For InTlB2O6 (R-3), the biaxial strain in the (11-20) plane is sought at which the minimum direct gap equals 2.856 eV to within 0.007 eV. The runs were made in GPAW with r2SCAN. Runs are possible at -3, -2, -1 and 0 % and at no other settings.

A first run was made at −3 %, giving 2.944 eV.

As the value from the first run, made at the edge of the available settings, was too high, only settings on one side are left to be considered. The run with −1 % gives 2.859 eV. The value is accepted, since it falls within the tolerance of the target. The search ends after two runs.